Searching over the strain along [100] under uniaxial stress for a chosen volume per atom of Pb3SeS2 (Immm)

To find the strain along [100] under uniaxial stress at which the volume per atom of Pb3SeS2 (Immm) comes to 26.68 Å³ (within 0.01 Å³), I ran PBEsol calculations in the unnamed plane-wave code. Runs were only possible at -1.5, -0.75, 0, +0.75 and +1.5 %, so the answer is limited to those points.

First try: +1.5 %, which gives 26.75 Å³. Here the physics helps: stretching a crystal usually gives it more volume. With the current value too high, the search moves to +0.75 %, giving 26.68 Å³. With that, the target is met within tolerance and no further runs are needed.